Question: which of 13 crystals that contain nitrogen has a band gap of 1.12 eV, within 0.10 eV? We calculate the band gap one candidate at a time, using PBEsol in VASP 6.6.1.

The mean atomic mass is already known for every candidate. It is listed below.

```
candidate	structure	mean atomic mass (u)
Ta3N5	Cmcm	76.6
Ga2SbN	P3m1	68.8
ScGa7N8	Cm	40.3
Si3N4	P-43m	20.0
VN2	I4/mcm	26.3
Mg3PN	Pm-3m	23.6
HfN	NiAs type	96.2
K2PtC6N6	P-31m	28.6
BN	NiAs type	12.4
Ga3AlN4	Cm	36.5
GaAl3N4	P-43m	25.8
MgIn2N2	R-3m	56.4
Ge16N	P1	69.2
```

We pick candidates using earlier results for crystals that contain nitrogen. In that group, a higher mean atomic mass mostly means a smaller band gap.

For K2PtC6N6, the first candidate, we get 5.67 eV. Since the value is too high, we look for a higher mean atomic mass. HfN has 96.2 u. It gives 0.00 eV. A linear estimate from the last two points suggests a mean atomic mass near 82.8 u. The closest remaining crystal is Ta3N5, at 76.6 u. The result is 1.16 eV. This is the crystal the search was after. It took three runs to find it.